### Adjustment of volume per atom to reach a specified pressure for AgO (zinc blende)

For AgO (zinc blende), the volume per atom yielding a pressure of 0.3 GPa to within 1.0 GPa is sought. PBEsol calculations with VASP are used for this purpose. Only the settings 13.242, 14.246, 14.7, 15.217, 15.61 and 16.064 Å³ were accessible to the calculations.

A value of −3.1 GPa results from the initial calculation at 15.61 Å³. Because a smaller volume means a higher pressure and the current value was too low, 14.7 Å³ was chosen for the next run, giving 3.4 GPa. Linear estimation based on the last two runs gives a setting of about 15.13 Å³. The run at 15.217 Å³, the closest available, results in −0.2 GPa. The result falls within the tolerance, and the search was terminated at this point.